A sequence of runs with PBEsol in VASP 6.6.1 is carried out to identify the biaxial strain in the (0001) plane at which the strain normal to the plane of GdYP2 (R-3m) equals -1.1 % within 0.2 %. The settings considered here are restricted to -2.4, -1.2, +1.2 and +2.4 %.

The first run, at +2.4 %, yields -1.9 %. It is known that a crystal that is stretched in a plane usually gets thinner across it. With the current value too low, the calculation was therefore repeated at -1.2 %, which yielded 1.0 %.

A linear estimate from the last two runs places the target near +1.4 %. The closest setting available is +1.2 %, and it yields -1.0 %. The result is therefore sufficiently close to the target of -1.1 %, and no further runs were needed.